### Candidates with a given effective electron mass from crystals that contain aluminium

For 12 crystals that contain aluminium, the question is which one has an effective electron mass of 1.12 mₑ, give or take 0.04 mₑ. The effective electron mass of each candidate is calculated in turn with LDA in VASP. For the crystal structures, a prior relaxation with r2SCAN was used. The table below lists the band gap of each candidate, taken from earlier calculations.

\begin{tabular}{lrr}
\hline
candidate & structure & band gap (eV) \\
\hline
AlIn4P5 & R3m & 0.72 \\
ScAlSnPbO6 & R3 & 2.25 \\
Sc2AlGaN4 & I-4 & 2.64 \\
LuYAl2O6 & Imm2 & 4.39 \\
Mg2TaAlO6 & Fm-3m & 1.56 \\
Al2SnPbO6 & R3 & 1.21 \\
Al3Ga2InP6 & P3m1 & 1.00 \\
AlInO3 & R32 & 2.54 \\
ZnAlAsS & R3m & 1.11 \\
AlGaIn4N6 & Cm & 0.65 \\
La2Y2Al2O9 & P3m1 & 1.90 \\
InAlN2 & Cm & 1.23 \\
\hline
\end{tabular}

Guided by earlier results for crystals that contain aluminium, the search assumes that a larger band gap mostly means a larger effective electron mass.

The search begins with Mg2TaAlO6, which gives 0.31 mₑ.

With the result too low, Sc2AlGaN4 follows, having a larger band gap of 2.64 eV. It gives 1.81 mₑ.

Following a straight line through the previous two results, a band gap of about 2.14 eV should hit the target. The candidate nearest to that is ScAlSnPbO6 (2.25 eV), giving 1.11 mₑ.

The search ends here, since this crystal meets the target of 1.12 mₑ.